### Picking a crystal by its change in volume per atom from among antimony-doped crystals that contain phosphorus

Which of 10 antimony-doped crystals that contain phosphorus has a change in volume per atom of 0.946 %, within 0.200 %? I calculated the change in volume per atom with HSE06 in the unnamed plane-wave code, one candidate at a time.

I started from earlier calculations, which provide the distance to the site's neighbours of every candidate, as listed below.

```
candidate,crystal structure,defect,mean distance to neighbours (Å)
Zn2PN3,Cmc2_1,"Sb-doped, cell of 36 atoms",2.31
Ca3Zn2Cu2P4,P-3m1,"Sb-doped, cell of 33 atoms",2.53
AlSiP3,Pnma,"Sb-doped, cell of 40 atoms",2.51
CaP,P-62m,"Sb-doped, cell of 72 atoms",2.58
MoP2,Cmc2_1,"Sb-doped, cell of 36 atoms",2.39
Sc2BiP,P6_3/mmc,"Sb-doped, cell of 32 atoms",2.94
Mg2PN3,Cmc2_1,"Sb-doped, cell of 48 atoms",2.40
CuPN2,I-42d,"Sb-doped, cell of 40 atoms",1.94
BP,wurtzite,"Sb-doped, cell of 72 atoms",2.15
Sr2ZnBiP,P2_1/m,"Sb-doped, cell of 30 atoms",2.67
```

For antimony-doped crystals that contain phosphorus, earlier results show a clear tendency: a larger distance to the site's neighbours mostly comes with a smaller change in volume per atom. I let this guide the choice.

I began with Sb-doped Mg2PN3 and got 2.722 %.

The result is above the target, so I picked Sb-doped Sr2ZnBiP, whose distance to the site's neighbours is larger at 2.67 Å. It gives -0.504 %.

Drawing a straight line through the last two results, I expect the target near a distance to the site's neighbours of 2.55 Å. The closest candidate left is Sb-doped Ca3Zn2Cu2P4, at 2.53 Å, which gives 2.701 %.

Fitting a straight line to the last two results suggests a distance to the site's neighbours of about 2.61 Å. The nearest remaining candidate, Sb-doped CaP with 2.58 Å, gives 0.952 %.

This crystal fits the target of 0.946 %, and I stopped there after four runs.